Search for the biaxial strain in the (100) plane that brings the strain normal to the plane of Zn2GaCuTe4 (I-42m) to -1.77 %, within 0.20 %. The values are calculated with AM05 in VASP 6.6.1. The calculations can be done at -1.6, -0.8, +0.8 and +1.6 % and at no other setting.

First run: +0.8 %, giving -0.85 %.

Because a crystal that is stretched in a plane usually gets thinner across it and the current value is too high, the next setting to try is +1.6 %. This yields -1.72 %. The result is close enough to the target -1.77 %. No further run is needed.